Finding the biaxial strain in the (100) plane at which Mn3Pt (P-4m2) reaches a target maximum atomic spin moment

We search for the biaxial strain in the (100) plane at which the maximum atomic spin moment of Mn3Pt (P-4m2) equals 3.378 μB within 0.007 μB, using r2SCAN in GPAW. Before these calculations, all structures were relaxed with a different method, PBEsol. Runs can only be done at 0, +1.5, +3 and +4.5 %. Nothing in between is available.

Starting at +3 %, the calculation returns 3.494 μB. With the value too high and no trend from one run, the next calculation at +4.5 % gives 3.529 μB. Wrong direction: the next setting is +1.5 %, on the opposite side, and it yields 3.443 μB. A straight line through the last two runs reaches the target at about −0.8 %. The nearest available setting is 0 %, which gives 3.379 μB. The target of 3.378 μB is met within the tolerance, and the search finishes after four runs.